Runs with PBE in SIESTA determine at which biaxial strain in the (111) plane the minimum direct gap of Mg3NF3 (Pm-3m) equals 3.41 eV, within 0.04 eV. Only the settings -1.2, 0, +1.2 and +2.4 % are available for runs.

At −1.2 %, the first calculation yields 3.57 eV. An extreme setting gives the first value, and that value is too high. The search therefore continues on the one remaining side with 0 %, which returns 3.49 eV. A linear estimate from the last two runs puts the target near +1.2 %. We run at +1.2 %, the closest available setting, and obtain 3.30 eV. The search ends without a match. 0 % and +1.2 % are adjacent settings whose results enclose the target of 3.41 eV, but neither lies within the tolerance. The best result comes from 0 %, which gives 3.49 eV. Interpolating linearly, the target corresponds to about +0.5 %.